At which biaxial strain in the (0001) plane does the maximum zone-centre phonon frequency without LO shift of BaGeF6 (R-3m) reach 571 cm⁻¹, within 1 cm⁻¹? We answer this with MACE-MPA-0 calculations in MACE 0.3.16. We can only run the calculations at 0, +0.8, +1.6 and +2.4 %.

First setting: +1.6 %. Result: 575 cm⁻¹. That is too high. One run does not show which way to go, so a second run follows at 0 %. It gives 584 cm⁻¹. Following a straight line through the two latest results, the target should lie near +2.31 %. The run at +2.4 %, the nearest setting, gives 571 cm⁻¹. The value lies within the tolerance of the target, so no further runs are needed.